Search among crystals that contain germanium for a target minimum direct gap

Among 10 crystals that contain germanium, one with a minimum direct gap of 2.604 eV is sought. The tolerance is 0.200 eV. Calculations use PBE0@PBE in GPAW and cover one candidate per run. The calculations used structures relaxed earlier with PBEsol. The following table gives each candidate with its mean atomic mass, known beforehand.

| candidate | structure | mean atomic mass (u) |
|---|---|---|
| SiGe | C2/m | 50.36 |
| MgGeN2 | P3m1 | 31.24 |
| SiGeO4 | P321 | 27.45 |
| Si15Ge | Amm2 | 30.87 |
| SiGeO4 | Cmmm | 27.45 |
| Si3Ge | R3m | 39.22 |
| SiGe | Ama2 | 50.36 |
| Au2GeS3 | Cc | 93.79 |
| Ge2SiN4 | Imma | 32.77 |
| Hf5GeN8 | R-3m | 76.94 |

For crystals that contain germanium, earlier results link the mean atomic mass to the minimum direct gap. A higher mean atomic mass mostly means a smaller minimum direct gap. Candidates are chosen accordingly. The first calculation is for SiGeO4 (P321). The result is 6.612 eV. The value lies above the target. So the next candidate should have a higher mean atomic mass. Hf5GeN8 is chosen, at 76.94 u. Its result is 2.615 eV. The condition is fulfilled by this crystal. No further candidates are examined.